**ZrRe2 (P6_3/mmc): the share of Zr replaced by Ti required for a specified lattice parameter a**

Calculations with PET-OMat-S in UPET were used to establish the share of Zr replaced by Ti at which ZrRe2 (P6_3/mmc) attained a lattice parameter a of 5.1996 Å, with a tolerance of 0.0050 Å. The grid of settings comprised 0, 25, 50, 75 and 100 % only.

Starting at 25 %, we obtained 5.2787 Å.
The value was too high. To establish which way to proceed, a second run was carried out at 0 %, with the result 5.3039 Å.
Since the previous step went the wrong way, a run at 50 %, on the opposite side, was carried out. It yielded 5.2524 Å.
Proceeding further in the same direction, to 100 %, gave 5.1969 Å.
This lay close enough to the target of 5.1996 Å, and the search stopped after four runs.
Between the runs, interpolation gave about 97.6 % as the setting for exactly 5.1996 Å.

Each calculation reported in this section appears in the table below, in the order in which it was run.

| share replaced (%) | a (Å) |
|---|---|
| 25 | 5.2787 |
| 0 | 5.3039 |
| 50 | 5.2524 |
| 100 | 5.1969 |